We want the pressure at which SiO2 (rutile) has a heat capacity at 300 K of 13.67 J/(K·mol of atoms), give or take 0.04 J/(K·mol of atoms). I used PBEsol in VASP to find it. Any run would have to use one of 0, 4, 8 and 16 GPa.

At 0 GPa, the first result is 14.13 J/(K·mol of atoms). Since the first run already used a setting at the end of the range, there was nowhere to go but back. Its value had been too high. I moved to 4 GPa. That run gives 13.90 J/(K·mol of atoms). Drawing a straight line through the last two points puts the target near 8.0 GPa. The nearest setting I can use is 8 GPa. It gives 13.68 J/(K·mol of atoms). At 8 GPa I get 13.68 J/(K·mol of atoms), which is within tolerance. That ends the search after three runs.